From a set of 8 crystals that contain ruthenium, a crystal with a net spin moment per atom of 0.54 μB, within 0.06 μB, is to be found by successive TPSS calculations with VASP 6.6.1. The geometries used here were obtained from an earlier relaxation with PBE. For each candidate, the density of states near the Fermi level obtained in earlier calculations is summarised in the table below.

| candidate | structure | DOS within 0.2 eV of the Fermi level (states/eV per atom) |
|---|---|---|
| SrRuO3 | cubic perovskite | 0.3 |
| MnNi4Pt2Ru | Pmm2 | 1.1 |
| SmRuSi | P4/nmm | 2.2 |
| NdRuO3 | cubic perovskite | 1.5 |
| BaSrRu2O6 | Imm2 | 0.3 |
| Fe2NiRu | P4/mmm | 1.5 |
| CoNi2RuSi4 | Pm | 0.4 |
| Zr2VRu3Si3 | Amm2 | 0.6 |

Among crystals that contain ruthenium, a larger net spin moment per atom has mostly been found together with a higher density of states near the Fermi level in earlier work. The selection is guided accordingly.

The search begins with CoNi2RuSi4, for which a net spin moment per atom of 0.05 μB is calculated. The result lies below the target, and the next candidate is therefore MnNi4Pt2Ru, whose density of states near the Fermi level is higher at 1.1 states/eV per atom. A value of 1.09 μB is obtained. The target is estimated at a density of states near the Fermi level of about 0.7 states/eV per atom by a straight line through the last two points, and Zr2VRu3Si3, with 0.6 states/eV per atom, is the closest remaining choice. It gives 0.16 μB. The wanted crystal could not be located among the candidates examined. It is inferred from the results and the governing rule that its density of states near the Fermi level lies between 0.6 states/eV per atom and 1.1 states/eV per atom, a range in which no untried candidate is found. Across the three runs performed, the closest value, 0.16 μB, was computed for Zr2VRu3Si3.